**The surface energy of films with (001) faces that contain phosphorus: a search for a wanted value**

We now ask which of 9 films with (001) faces that contain phosphorus has a surface energy of 1.9 J/m², within 0.1 J/m². The surface energy is calculated with SevenNet-l3i5 in SevenNet, one candidate at a time. The following table gives the mean nearest-neighbour distance for each candidate, as obtained in earlier calculations.

<table>
<tr><th>candidate</th><th>crystal structure</th><th>film</th><th>mean nearest-neighbour distance (Å)</th></tr>
<tr><td>WP(001)</td><td>Pnma</td><td>12.5 Å</td><td>2.4505</td></tr>
<tr><td>RhPSe(001)</td><td>P2_13</td><td>11.6 Å</td><td>2.3212</td></tr>
<tr><td>MnP(001)</td><td>Pnma</td><td>11.7 Å</td><td>2.2580</td></tr>
<tr><td>AgP2(001)</td><td>P2_1/c</td><td>10.7 Å</td><td>2.2734</td></tr>
<tr><td>NiP2(001)</td><td>C2/c</td><td>9.7 Å</td><td>2.1747</td></tr>
<tr><td>MoP4(001)</td><td>C2/c</td><td>10.8 Å</td><td>2.2398</td></tr>
<tr><td>AlPO4(001)</td><td>P2_1</td><td>4.5 Å</td><td>1.5798</td></tr>
<tr><td>CrP(001)</td><td>Pnma</td><td>8.9 Å</td><td>2.2821</td></tr>
<tr><td>TaAsP(001)</td><td>P2/m</td><td>20.0 Å</td><td>2.5153</td></tr>
</table>

Earlier results for films with (001) faces that contain phosphorus show that those with a larger mean nearest-neighbour distance mostly have a higher surface energy. We use this to guide the choice of candidates. We start the search with MoP4(001) and obtain 0.8 J/m². The result is below the target. We therefore choose a candidate with a larger mean nearest-neighbour distance, namely TaAsP(001) at 2.5153 Å, and obtain 1.9 J/m². This is close enough to the target, so we have found the crystal in question.